# Density of SiGeO4 (P2_1) as a function of biaxial strain in the (001) plane

This entry tracks a search over biaxial strain in the (001) plane for SiGeO4 (P2_1). The target is a density of 3.04 g/cm³ within 0.01 g/cm³, and each run uses PBEsol in GPAW 26.7.0. We can run at -0.75, 0, +0.75 and +1.5 %, with nothing in between.

Run 1, at −0.75 %, comes out at 3.17 g/cm³. Current result is too high, and stretching a crystal usually lowers its density. That points to 0 %, which comes out at 3.12 g/cm³. Fitting a straight line to the last pair of runs points to about +1.20 %. At +1.5 %, the nearest setting on offer, the result is 3.04 g/cm³. This meets the tolerance. Search finished.